**Tuning the strain normal to the plane of Y3Sc3InN7 (R3m) through the biaxial strain in the (0001) plane**

The task was to set the biaxial strain in the (0001) plane so that Y3Sc3InN7 (R3m) had a strain normal to the plane of −0.37 %, within 0.07 %. Calculations with PET-OMat-S in UPET 0.3.1 answered it. Runs were possible only at -1.5, -0.75, +0.75 and +1.5 %.

A first run at +1.5 % came out at −0.73 %. So far the result was too low. It is known that a crystal that is stretched in a plane usually gets thinner across it. That pointed to −0.75 % as the next setting. The run gave 0.36 %. A straight line through the last two runs reached the target at about +0.76 %. The nearest available setting was +0.75 %. It gave −0.36 %. That fell within the tolerance. No further run was needed.